I wanted to find the biaxial strain in the (001) plane at which the band gap of HfO2 (P4_2/nmc) reaches 4.82 eV, within 0.02 eV, using PBE calculations in CP2K. In this setup, runs are possible only at -2, -1, 0, +1 and +2 %.

Starting point: -1 %, result 4.89 eV.

The value is above the target. To find the direction, I tried 0 %, which gave 4.83 eV.

The result lies within the tolerance of the target, so no further runs are needed.